## Finding the biaxial strain in the (0001) plane that gives BN (P6_3/mmc) a chosen band gap

Our question: at what biaxial strain in the (0001) plane does the band gap of BN (P6_3/mmc) reach 3.47 eV, within 0.02 eV? We answer it with vdW-DF calculations in SIESTA. The structures used here were not relaxed with the same method. They had been relaxed with rev-vdW-DF2 first. Our choice is limited to -3, -1.5, 0, +1.5 and +3 %. Any other setting is outside what we can compute.

We start at 0 %. The result is 3.60 eV. Too high. We need a second point to see which way the value moves. At -3 % it is 3.85 eV. Fit a straight line to the last two points. The target falls at roughly +1.6 %. So we run at +1.5 %, the nearest setting. We get 3.48 eV. The result lies within the tolerance. The search is over after three runs.